Using VASP 6.6.1 with mBJ, we determine the biaxial strain in the (010) plane at which the effective electron mass of MgWO4 (P2/c) comes to 2.21 mₑ, allowing a tolerance of 0.02 mₑ. The geometries were taken from a preceding relaxation with r2SCAN. Runs are limited to -3, -2, -1 and 0 %, and no intermediate settings are available.

We begin at 0 %, which gives 2.76 mₑ.

A value that is too high at the outermost setting leaves only one direction for the search. The next run therefore used -2 %, and the value obtained was 2.26 mₑ.

Moving further in the same direction, to -3 %, is the next step, since the last one was right but insufficient. It gives 2.15 mₑ.

Between the neighbouring settings -3 % and -2 % the result passes the target of 2.21 mₑ, but neither of them falls within the tolerance. Of the two, -2 % comes closest, with 2.26 mₑ. Interpolating linearly, the target would be reached at about -2.5 %.

The runs described above are listed in the table below in the order in which they were carried out.

| strain (%) | electron mass (mₑ) |
|---|---|
| 0 | 2.76 |
| -2 | 2.26 |
| -3 | 2.15 |